### Using biaxial strain in the (001) plane to adjust the density of Mo4TeSe7 (Pm)

For Mo4TeSe7 (Pm), the density depends on the biaxial strain in the (001) plane. We look for the setting that gives 6.98 g/cm³, within 0.02 g/cm³, using SevenNet-0+D3(BJ) in SevenNet 0.13.0. The available settings are limited to 0, +1.5, +3 and +4.5 %. Other settings cannot be computed.

We start at 0 %. The result is 7.10 g/cm³.

Here the result is too high. Since stretching a crystal usually lowers its density, we can tell where to look rather than guess. The next run uses +1.5 %, and it yields 6.98 g/cm³. The result lies within the tolerance, so no further runs are needed.